The task: find, among 9 crystals of space group R32, one with a band gap of 1.389 eV, to within 0.100 eV. Each candidate is calculated separately with WC in GPAW. Here is the mean nearest-neighbour distance for each candidate, taken from earlier calculations.

```
candidate  mean nearest-neighbour distance (Å)
Al5W                                     2.717
TaAl5                                    2.743
TiAl5                                    2.753
CaHfS3                                   2.576
AlGaS3                                   2.388
AlGaO3                                   1.915
LaYGa2O6                                 2.047
Al5Mo                                    2.715
CaZrS3                                   2.589
```

In crystals of space group R32, mean nearest-neighbour distance and band gap mostly move in opposite directions: a larger mean nearest-neighbour distance goes with a smaller band gap. Earlier results show this, and we use it here.

The first candidate is AlGaO3. Its band gap comes out at 3.821 eV.

Too high. We move to a larger mean nearest-neighbour distance and pick AlGaS3, whose mean nearest-neighbour distance is 2.388 Å. This gives 1.319 eV.

This crystal meets the target of 1.389 eV. The search ends after two runs.